Which of 11 crystals that contain oxygen has an effective electron mass of 0.39 mₑ, within 0.01 mₑ? The effective electron mass is calculated for one candidate at a time, with MS1 in VASP. Earlier calculations give the band gap for every candidate. These values are listed here.

```
candidate  structure  band gap (eV)
GdGa3O6         C2/m          2.867
SiGe3N4O2         P1          3.833
Ca6SiSnO2      Fm-3m          0.299
ZrO2        P4_2/nmc          4.586
Ba3Ga2O6      I4/mmm          1.262
BaSrZn2O4       Amm2          2.489
Sr6Si2SO        C2/m          1.069
Sr3SiO          Imma          0.600
YBiO3           P3m1          2.676
ZrPb2O4       I4/mmm          2.045
SrZnO2          Cmcm          2.409
```

Earlier results for crystals that contain oxygen show a trend. Those with a larger band gap mostly have a larger effective electron mass. This guides the choice of the next candidate.

Starting candidate: YBiO3, with 0.50 mₑ.

The value is too high, so the search moves to a smaller band gap. ZrPb2O4 has 2.045 eV, and its result is 0.40 mₑ.

The target was 0.39 mₑ. This crystal meets it. No further candidates are needed.